Crystals of space group I-42d screened for a given minimum direct gap

The question was which of 17 crystals of space group I-42d would give a minimum direct gap of 1.96 eV, with a tolerance of 0.20 eV. Candidates were calculated one after the other with AM05 in VASP. Before the search began, we collected the mean nearest-neighbour distance of each candidate from earlier calculations, as shown in the table.

| candidate | mean nearest-neighbour distance (Å) |
|---|---|
| LiAlTe2 | 2.67 |
| AlCuS2 | 2.27 |
| MgSiP2 | 2.32 |
| AgGaS2 | 2.35 |
| AlAgTe2 | 2.67 |
| CdSiAs2 | 2.44 |
| LiAlO2 | 1.83 |
| LiAlS2 | 2.31 |
| AlAgSe2 | 2.46 |
| ScCuS2 | 2.34 |
| GaCuS2 | 2.28 |
| AlAgS2 | 2.33 |
| LiAlSe2 | 2.44 |
| GeS2 | 2.24 |
| MgSiAs2 | 2.43 |
| LiPN2 | 1.75 |
| SiO2 | 1.62 |

Among crystals of space group I-42d, earlier results indicated that the minimum direct gap was mostly smaller where the mean nearest-neighbour distance was larger. The search was guided by this.

The search began with SiO2. Its minimum direct gap was calculated as 5.89 eV. Since the value was too high, the next candidate had a larger mean nearest-neighbour distance. This was MgSiP2, with a mean nearest-neighbour distance of 2.32 Å, and it gave 1.22 eV. Drawing a straight line through the last two results gave a mean nearest-neighbour distance of about 2.21 Å for the target. We chose GeS2, whose mean nearest-neighbour distance of 2.24 Å was nearest among those left, and obtained 2.65 eV. From the last two results, a linear estimate pointed to a mean nearest-neighbour distance of about 2.28 Å. Among the remaining candidates, GaCuS2 was closest, with 2.28 Å, and its result was 0.90 eV. The value fell short of the target, so the search turned to a crystal with a smaller mean nearest-neighbour distance, AlCuS2 at 2.27 Å. The result was 1.82 eV. That result matched 1.96 eV within the tolerance, so the search stopped after five runs.